Looking for the right volume per atom among crystals of space group R-3m that contain fluorine

The task is to find, among 11 crystals of space group R-3m that contain fluorine, a crystal whose volume per atom is 17.72 Å³ within 0.20 Å³. We use PBE+U in VASP and calculate one candidate after the other. Before starting, here is the mean atomic mass of every candidate:

```
candidate    mean atomic mass (u)
K2NaCr3F12                     27
Nb4Co3O12F2                    37
Cs4Mn3NiF12                    49
Rb3Co2NiF9                     40
Cs2CoAgF6                      55
Cs4EuMg3F12                    49
Cs2NaCrF6                      45
Rb2Mn3AgF12                    37
Cs2RbNiF6                      52
Rb4CoNi3F12                    40
Li3CrAg2F8                     31
```

To choose the next candidate, we use a trend seen in earlier results for crystals of space group R-3m that contain fluorine: those with a higher mean atomic mass mostly have a larger volume per atom.

Starting with Rb3Co2NiF9, we get a volume per atom of 15.96 Å³. The result is below the target. We therefore pick a crystal with a higher mean atomic mass, Cs4Mn3NiF12 (49 u), and get 17.85 Å³. That is close enough to the target of 17.72 Å³, so the search ends with this crystal after two runs.